## Screening crystals that contain gold for a desired density

The question considered here is which of 12 crystals that contain gold reaches a density of 8.0 g/cm³ to within 0.3 g/cm³. Calculations in Quantum ESPRESSO with PBEsol address it, candidate by candidate. For all candidates, the mean atomic mass is known in advance and is given below.

```
candidate	mean atomic mass (u)
Au3Pd (Pmm2)	174.33
InNiAuPd (P3m1)	119.23
Cu3AuSn4 (P2/m)	107.81
Li2AuSb (F-43m)	83.15
Cu2AgAu (P3m1)	107.98
In4Ni7Au (P-6m2)	88.93
CuAu7 (Fm-3m)	180.29
TiInAu (half-Heusler)	119.89
In2Ni3Au (P-6m2)	100.45
Hf3Zn2Au (P-3m1)	143.87
MgAuPd6 (P4/mmm)	107.47
Ti2In3Au3 (Amm2)	128.89
```

In selecting candidates, use is made of the observation, based on earlier results for crystals that contain gold, that a higher mean atomic mass is mostly associated with a higher density. The calculation for Hf3Zn2Au, taken first, gives 13.3 g/cm³. The result is above the target, which points to a crystal with a lower mean atomic mass. For In2Ni3Au, with a mean atomic mass of 100.45 u, the value obtained is 10.2 g/cm³. To lower the result, a candidate with a lower mean atomic mass is selected, namely Li2AuSb (83.15 u). It yields 8.0 g/cm³. The deviation from the target lies within the tolerance. This crystal is accordingly the one sought, found after three runs.